This entry searches 8 sheets that contain chlorine for an electron affinity of 4.56 eV, within 0.09 eV. Each candidate is calculated in turn with LDA in GPAW 26.7.0. Before these calculations, each structure had been relaxed with r2SCAN+D3(BJ).

The table lists the band gap of each candidate, taken from earlier calculations.

```
candidate                  form  band gap (eV)
AlCl3                  2 layers          5.335
AlClO              single layer          5.836
BeCl2                  3 layers          6.054
Cd3Br4Cl2              2 layers          3.099
ScAlCl6            single layer          3.686
CdCl2      parallel, Cl over Cd          3.615
YCl3               single layer          4.747
MgCl2                  3 layers          4.090
```

Earlier data on sheets that contain chlorine link the band gap to the electron affinity. A larger band gap there mostly means a smaller electron affinity. This directs the search. First candidate: BeCl2, with an electron affinity of 1.71 eV. Too low. CdCl2 is chosen next for its smaller band gap of 3.615 eV. The result is 4.60 eV. CdCl2 gives 4.60 eV, which matches 4.56 eV within the tolerance. The search used two runs.